Which of these 11 crystals that contain aluminium has a transverse speed of sound of 3.7 km/s, within 0.1 km/s? We'll check them one by one, using r2SCAN in VASP.

Here is what earlier calculations give for the mean nearest-neighbour distance of each candidate.

| candidate | structure | mean nearest-neighbour distance (Å) |
|---|---|---|
| ZrAlC2 | P4/mmm | 2.2215 |
| Al3AsP2 | I-4m2 | 2.3896 |
| Al4Ni3Ag | P4/mmm | 2.5134 |
| AlN | zinc blende | 1.8910 |
| Al2Ir | antifluorite | 2.5335 |
| AlF3 | R-3c | 1.8007 |
| Al2Ru | Cmcm | 2.5682 |
| Al4Sb3P | P-43m | 2.5235 |
| Al3AsP2 | Imm2 | 2.3820 |
| Al3InP4 | P-43m | 2.3978 |
| Al4SbAsP2 | P-42m | 2.4405 |

Earlier results on crystals that contain aluminium tell us something. Mean nearest-neighbour distances and transverse speeds of sound mostly move in opposite directions there. A larger mean nearest-neighbour distance points to a lower transverse speed of sound. That guides the search.

The first run is Al2Ir, and it gives 2.4 km/s. Below target. Next is ZrAlC2, whose mean nearest-neighbour distance is smaller, at 2.2215 Å. We get 4.6 km/s. A linear estimate from the last two results says: mean nearest-neighbour distance near 2.3491 Å. The nearest candidate left is Al3AsP2 (Imm2), with 2.3820 Å. Result: 4.2 km/s. Above target. Next is Al4Ni3Ag, whose mean nearest-neighbour distance is larger, at 2.5134 Å. We get 3.3 km/s. From the last two points, a straight line gives a mean nearest-neighbour distance of roughly 2.4550 Å. Al4SbAsP2 is closest among the rest, at 2.4405 Å. We get 3.7 km/s. Good. This is the crystal we wanted.